I looked for a crystal among 12 crystals that contain manganese with a net spin moment per atom of 1.03 μB, give or take 0.04 μB. Each candidate was calculated in turn with revPBE in Quantum ESPRESSO 7.5. The crystal structures were relaxed with PBEsol before these calculations. The density of states near the Fermi level of each candidate is already known from earlier calculations, and I list it in the table below.

| candidate | DOS within 0.2 eV of the Fermi level (states/eV per atom) |
|---|---|
| Cs2MnTlCl6 (Fm-3m) | 0.22 |
| LaMn2Ni3 (P6/mmm) | 0.76 |
| Mn2NF (R-3m) | 0.73 |
| Mn2CoNi5 (Pmmm) | 1.10 |
| Sr2MnAlO6 (P4/mmm) | 0.55 |
| Cs2MnTlF6 (Fm-3m) | 0.35 |
| Sr2VMnO6 (P4/mmm) | 0.21 |
| SrMn2O3 (Cmmm) | 0.37 |
| Cs2MnTlH6 (Fm-3m) | 0.25 |
| LaMn2Ag3 (P6/mmm) | 0.79 |
| Sr2MnFeO6 (P4/mmm) | 0.21 |
| Mn2Ni5Pt (Pmmm) | 0.99 |

Among crystals that contain manganese, a higher density of states near the Fermi level has mostly gone with a larger net spin moment per atom in earlier results, so I let that guide which candidate to try.

First candidate: Cs2MnTlF6, with 0.40 μB.

Below the target, so I went to a higher density of states near the Fermi level. LaMn2Ag3 (0.79 states/eV per atom) gives 1.20 μB.

Linear estimate: density of states near the Fermi level of about 0.70 states/eV per atom. Nearest candidate left: Mn2NF (0.73 states/eV per atom), result 1.02 μB.

This crystal is the match, and the search is finished after three runs.